For In2SbP (R3m), the volume per atom is to be brought to 30.5 Å³, within 0.1 Å³, by varying the biaxial strain in the (11-20) plane. Calculations with PBEsol in VASP supply the values. Results can be obtained at -0.8, 0, +0.8 and +1.6 %, but not at intermediate settings.

Run one is made at 0 % and gives 29.9 Å³.

It is established that stretching a crystal usually gives it more volume. With the value so far too low, the search continues at +0.8 %. The result is 30.2 Å³.

A linear estimate from the last two results puts the target near +1.60 %. The closest setting available, +1.6 %, gives 30.5 Å³.

The target is reached at +1.6 %, which gives 30.5 Å³.